The aim of this series of runs is to find the biaxial strain in the (010) plane at which the in-plane stress of FeCoNiPt (Pmmm) reaches -8.353 GPa, within 0.700 GPa. Each run is a PBEsol calculation in the unnamed plane-wave code. Calculations in this data set can be run only at -2.4, -1.2, +1.2 and +2.4 %, and no intermediate settings are available.

At +1.2 %, the starting point, the calculation yields 3.179 GPa. The result up to here was too high. Given that more stretching needs more tensile stress, the appropriate next setting was -2.4 %, and it gave -7.986 GPa. As this lies within the tolerance of the target, the search ended at this point.